# Target volume per atom for AlInCdO4 (Imma): search over the biaxial strain in the (001) plane

The volume per atom of AlInCdO4 (Imma) is to be brought to 12.492 Å³, within 0.030 Å³, by choice of the biaxial strain in the (001) plane. Runs at several settings are calculated with PBE in VASP 6.6.1. Only the settings -2.4, -1.2, 0, +1.2 and +2.4 % can be used for the runs.

First, 0 % is tried. This gives 12.572 Å³.

It is known that stretching a crystal usually gives it more volume. With the current value too high, the search was therefore moved to −2.4 %, which gave 12.318 Å³.

From a straight line through the last two results, the target is expected near −0.8 %. The run is made at −1.2 % and gives 12.447 Å³.

Between the neighbouring settings −1.2 % and 0 % the target of 12.492 Å³ is crossed, yet neither result falls within the tolerance. The best result, 12.447 Å³, was obtained at −1.2 %. If a straight line is drawn between the two results, 12.492 Å³ is reached at about −0.8 %.